Among 8 crystals of space group C2/m, the search looks for one with a density of states near the Fermi level of 1.31 states/eV per atom (within 0.02 states/eV per atom). Each candidate is calculated separately with PBE in VASP. The crystal structures had been relaxed with LDA before these calculations were made. Below, the candidates are listed with their mean atomic mass, which did not need to be calculated for the search.

```json
[
  {"candidate": "CoGeTe2", "mean atomic mass (u)": 96.7},
  {"candidate": "Ta3Nb2", "mean atomic mass (u)": 145.7},
  {"candidate": "ZnAg3", "mean atomic mass (u)": 97.2},
  {"candidate": "RuWSi4", "mean atomic mass (u)": 66.2},
  {"candidate": "CoGe", "mean atomic mass (u)": 65.8},
  {"candidate": "RbLuCd6", "mean atomic mass (u)": 116.9},
  {"candidate": "TaMnGe4", "mean atomic mass (u)": 87.7},
  {"candidate": "Zn3CuO4", "mean atomic mass (u)": 40.5}
]
```

Earlier results for crystals of space group C2/m show that those with a higher mean atomic mass mostly have a higher density of states near the Fermi level. This guides the choice of candidates.

The first candidate is ZnAg3, and its density of states near the Fermi level comes out as 0.24 states/eV per atom.

Too low, so the next choice is Ta3Nb2, whose mean atomic mass is higher (145.7 u). The result is 1.31 states/eV per atom.

This crystal fits the search, and no further candidates are needed.